Searching crystals of space group Pmm2 for a target transverse speed of sound

Among 12 crystals of space group Pmm2, the search looks for a transverse speed of sound of 1.75 km/s, within 0.05 km/s. Each candidate receives its own calculation with PET-OMat-S in UPET. For each candidate, the volume per atom is already known from earlier calculations:

| candidate | volume per atom (Å³) |
|---|---|
| AlCu4Ag3 | 14.438 |
| In2Ni6BiSb | 16.257 |
| TiTaW2Si4 | 15.265 |
| Cd4TeSe2S | 30.366 |
| LaZrHf2 | 25.403 |
| GaAuAsP | 22.570 |
| VWN2 | 9.536 |
| Cu3SbTe4 | 28.550 |
| La4Mn3FeSi4 | 20.805 |
| Cu2AgRh | 14.106 |
| MgZnCd2Te4 | 34.092 |
| ZnSiSbP | 23.538 |

Earlier results for crystals of space group Pmm2 show that those with a larger volume per atom mostly have a lower transverse speed of sound. This guides the choice of candidates.

The first result, for MgZnCd2Te4, is 1.68 km/s.

The result falls short of the target. The search moves to a smaller volume per atom and takes Cd4TeSe2S (30.366 Å³), which gives 1.71 km/s.

The search ends here, after two runs, with this crystal as the answer.